Runs with MEAM in LAMMPS 22 Jul 2025 were carried out on MnCoNi2 (Pmmm) to find the strain along [001] under uniaxial stress that gives a mean nearest-neighbour distance of 2.45 Å, within 0.01 Å. For this question, results can be obtained at -4.5, -3, -1.5 and 0 % only.

A first run was made at 0 %, giving 2.48 Å. Because stretching a crystal usually moves its atoms apart, a value that is too high indicates on which side the next setting should lie. The run is therefore made with −3 %. It gives 2.42 Å. According to a straight line through the last two points, the target lies at about −1.5 %. A run at the nearest setting, −1.5 %, yielded 2.45 Å. This agrees with the target of 2.45 Å within the tolerance. The search is therefore completed, after three runs.